This entry seeks the thickness of a film with (110) faces at which AgGaS2 (I-42d) has a band gap of 3.56 eV. A deviation of 0.01 eV is accepted. The runs use PBE0@PBE in GPAW. These calculations start from structures relaxed with r2SCAN. Runs are available only at the following settings: 6, 8, 10 and 12 Å.

The first run, at 6 Å, gives 3.76 eV. The opening run used the extreme setting at one end. Its value lay above the target. The remaining candidates all lie on one side of it. Of these, 10 Å comes next. It yields 3.56 eV. This value counts as a match for the target of 3.56 eV. The search ends here.